### Lattice parameter a of Ba2VBiN4 (P4mm) as a function of pressure

The question considered here is at which pressure the lattice parameter a of Ba2VBiN4 (P4mm) reaches 4.03 Å, to within 0.01 Å. It is answered by calculations with r2SCAN in VASP. The available settings are restricted to 0, 4, 8 and 16 GPa, and no intermediate values can be computed.

At 0 GPa, the starting point, the result is 4.06 Å. At this stage the result is too high. It is known that pressure usually shortens the lattice parameters, and the search therefore moves to 8 GPa, where the value is 4.00 Å. On a linear estimate from the preceding two runs, the target should be met near 4.0 GPa. The next run is at 4 GPa, the nearest setting available, and gives 4.03 Å. This result agrees with the target of 4.03 Å within the tolerance, and the search ends after three runs.

The following table gives all runs in the order in which they were made.

```
pressure (GPa)  a (Å)
0                4.06
8                4.00
4                4.03
```